Finding a crystal with a given density among crystals that contain aluminium

This search goes through 15 crystals that contain aluminium to find one with a density of 6.3 g/cm³, within 0.2 g/cm³. Candidates are calculated one by one with EAM, using LAMMPS.

For every candidate, the mean atomic mass is already known. It is listed in the table below.

| candidate | structure | mean atomic mass (u) |
|---|---|---|
| AlPb | P4/mmm | 117.1 |
| AlCu | P4/nmm | 45.3 |
| AlCu | CsCl type | 45.3 |
| ZrAlCu2 | Heusler | 61.3 |
| Al3CoNi2 | P4/mmm | 42.9 |
| Al3CuPt | P3m1 | 67.9 |
| AlNi6Cu | P4/mmm | 55.3 |
| Al5Ag | C2/m | 40.5 |
| Al6Cu | R-3 | 32.2 |
| AlCoNi | P3m1 | 48.2 |
| Al7Pt | I4/mmm | 48.0 |
| AlAg | I4_1/amd | 67.4 |
| AlPt3 | Cu3Au type | 153.1 |
| Al7Ag | R-3m | 37.1 |
| Al5Ni | P4/mmm | 32.3 |

To decide which candidate to try, we use what is known about crystals that contain aluminium. Earlier results show that those with a higher mean atomic mass mostly have a higher density. We start with AlNi6Cu, which gives 8.0 g/cm³. To lower the result, we choose a lower mean atomic mass. The candidate Al7Ag (37.1 u) gives 3.7 g/cm³. To raise the result, we choose a higher mean atomic mass. The candidate AlCoNi (48.2 u) gives 6.8 g/cm³. The result is above the target. The next choice is a crystal with a lower mean atomic mass: Al3CoNi2, at 42.9 u. It gives 6.2 g/cm³. This result is within the tolerance, so this is the crystal being sought.